The task: find the biaxial strain in the (001) plane at which ZrTiCrN3 (Imm2) has a maximum atomic spin moment of 2.304 μB, within 0.009 μB. We use PBE in VASP for each run. The calculations can be done at -2, -1, 0, +1 and +2 %. No other settings are available.

The first try is at 0 %, and it gives 2.411 μB. We are above the target, but one run gives no direction. The second run, at −1 %, gives 2.360 μB.

A straight line through the last two points meets the target at roughly −2.1 %. So we try −2 % next. The result is 2.300 μB. Good, that is within the tolerance. No more runs are needed.